**Finding the biaxial strain in the (100) plane at which Ba2HfS4 (I4/mmm) attains a chosen mean nearest-neighbour distance**

At what biaxial strain in the (100) plane does Ba2HfS4 (I4/mmm) reach a mean nearest-neighbour distance of 2.668 Å, within 0.003 Å? I addressed this with a series of PBE calculations in VASP 6.6.1. Calculations can be carried out only at the following settings: -1.5, -0.75, 0, +0.75 and +1.5 %.

I started the search at +1.5 %, which gave 2.710 Å. Given that stretching a crystal usually moves its atoms apart, and that the value so far was too high, the appropriate next setting was +0.75 %. At this setting I found 2.698 Å. This step went the right way but fell short, so the next run used 0 %. It gave 2.686 Å.

Since the change was in the right direction but too small, I pushed further, to -1.5 %, and found 2.655 Å. The last two runs, joined by a straight line, point to about -0.87 %. At -0.75 %, the closest available setting, I obtained 2.670 Å. The result agrees with the target within the tolerance, and the search was complete after five runs.

The runs discussed so far are summarised below, in the order in which I made them.

| strain (%) | mean nearest-neighbour distance (Å) |
|---|---|
| 1.5 | 2.710 |
| 0.75 | 2.698 |
| 0 | 2.686 |
| -1.5 | 2.655 |
| -0.75 | 2.670 |